## Selecting from crystals that contain copper by effective hole mass

Among 15 crystals that contain copper, we look for one with an effective hole mass of 2.02 mₑ, within 0.07 mₑ. Each candidate is calculated in turn, using GFN1-xTB in tblite 0.8.0.

We already have the band gap for each candidate from previous calculations:

```
candidate     structure  band gap (eV)
CuCl        zinc blende           1.76
Cu6Br5Cl           P31m           2.13
CuBr        zinc blende           2.18
Cu2IBr           Pmc2_1           2.41
CuI         zinc blende           2.68
CuAg3I4           P-43m           2.65
CuAg3Br4          P-43m           2.26
CuCl           wurtzite           1.79
Cu2BrCl            P3m1           1.82
CdCu2I4           I-42m           2.57
Cd2Cu3AgI8           C2           2.58
Cu3I2Br              Cm           2.42
Cu3AgBr4          P-43m           2.10
Cu5AgI6              Pm           2.63
Cu6BrCl5           P31m           1.85
```

We choose with a rule drawn from earlier results for crystals that contain copper: a larger band gap mostly means a smaller effective hole mass.

We start with Cu5AgI6, whose effective hole mass comes out as 0.83 mₑ. The value is below the target, so we turn to a crystal with a smaller band gap. For CuBr, at 2.18 eV, the result is 2.06 mₑ. The search is therefore over: this crystal meets the requirement.